Using VASP 6.6.1 with r2SCAN, I determine at which biaxial strain in the (001) plane the minimum direct gap of Li8S3O (Pm-3m) is 3.55 eV, to within 0.01 eV. All structures used here had first been relaxed with PBE. The set of settings I can compute is fixed to 0, +0.75, +1.5 and +2.25 %, and no other setting can be checked.

My first calculation is at +2.25 %, with a result of 3.47 eV.

The first run, at the extreme end of the available settings, gave a result that was too low, so only the settings on one side of it remain. I continue with +1.5 %, which gives 3.51 eV.

Drawing a straight line through the last two runs puts the target at roughly +0.75 %. I take +0.75 %, the nearest available, and get 3.54 eV.

This is within the tolerance, so I stop here.